The question addressed here is the pressure needed for the lattice parameter b of In8Te6SeS (Cmm2) to reach 11.95 Å within 0.04 Å. It is answered by r2SCAN calculations run in VASP 6.6.1. Calculations are available only at 0, 1, 2 and 3 GPa.

A first calculation at 0 GPa yields 12.04 Å. It is known that pressure usually shortens the lattice parameters. Given a result that is too high, the search continued with 2 GPa, which gave 11.68 Å. Because the target lies between the values at 0 GPa and 2 GPa, the search continues at 1 GPa, where the result is 11.84 Å. No available setting meets the tolerance. The results for 0 GPa and 1 GPa, which are neighbours, bracket the target of 11.95 Å without reaching it. Of the two, 0 GPa comes closest at 12.04 Å. Linear interpolation places the target at about 0.5 GPa.